I go through 12 crystals of three elements one by one, calculating the effective hole mass with PBE in VASP 6.6.1, until one is within 0.05 mₑ of 0.28 mₑ. For each candidate the band gap is already known from earlier calculations, as follows.

\begin{tabular}{lrr}
\hline
candidate & structure & band gap (eV) \\
\hline
Si3SnO8 & Pmm2 & 3.07 \\
CdPb2As2 & Cmc2\_1 & 0.39 \\
GaIn4P5 & R3m & 0.37 \\
Sc4GaN5 & R-3m & 0.37 \\
Ba4Se3S & Pm-3m & 2.06 \\
Al5Ga3Sb8 & Cm & 0.32 \\
ScInO3 & I4/mcm & 1.49 \\
Na3I2Br & P-3m1 & 3.36 \\
NbTl3Se4 & I-43m & 2.11 \\
Zr2TiO6 & P-3m1 & 1.89 \\
Ba3CaH8 & Pm-3m & 0.61 \\
TiTeO4 & Cmmm & 0.79 \\
\hline
\end{tabular}

Earlier results for crystals of three elements show that those with a larger band gap mostly have a larger effective hole mass. I use this to choose the next candidate.

1. For Na3I2Br, the first candidate, the effective hole mass is 0.88 mₑ.
2. The result is too high. Next is NbTl3Se4, with a band gap of 2.11 eV, which is smaller. It gives 0.73 mₑ.
3. Since the value is too high, I pick TiTeO4, whose band gap is smaller at 0.79 eV. Result: 1.99 mₑ.
4. The result for TiTeO4 moved away from the target, against the rule of thumb, so band gap is not all that counts. I carry on. Since the value is too high, I pick Al5Ga3Sb8, whose band gap is smaller at 0.32 eV. Result: 0.08 mₑ.
5. Too low. I switch to a larger band gap, choosing CdPb2As2 at 0.39 eV: 0.25 mₑ.

This crystal meets the target of 0.28 mₑ, and the search is over.